Calculations with PBEsol in VASP, done one candidate at a time, are used to find which of 12 crystals that contain titanium has a formation energy of -3.2081 eV/atom within 0.0800 eV/atom. From earlier calculations, the mean nearest-neighbour distance of every candidate is already known:

| candidate | structure | mean nearest-neighbour distance (Å) |
|---|---|---|
| Ti2SnPb3O9 | Cmm2 | 2.0304 |
| SrCaTi2O6 | Amm2 | 2.0123 |
| ZrTi2Pb3O9 | P4/mmm | 2.1275 |
| TiTa2Ru3 | P4/mmm | 2.6792 |
| ZrTiN2 | Cm | 2.1306 |
| Rb2Ti2Cu2P3N | Fmm2 | 2.3298 |
| TiCo3Pt3Mo | P-4m2 | 2.6074 |
| TiNb2MoN4 | P2/m | 2.1690 |
| TiAlCuIr | F-43m | 2.6146 |
| TiAlW | P-6m2 | 2.6181 |
| ZrTi3N4 | I4/mmm | 2.1385 |
| Ti2TaNi2PdGe3 | Amm2 | 2.4516 |

Within crystals that contain titanium, earlier results link a larger mean nearest-neighbour distance to a higher formation energy in most cases, which guides the choice of candidates. Starting with Ti2SnPb3O9 gives -2.1070 eV/atom. With the result too high, SrCaTi2O6 is chosen for its smaller mean nearest-neighbour distance of 2.0123 Å. It returns -3.2532 eV/atom. That value meets the target of -3.2081 eV/atom, so this crystal is the one looked for.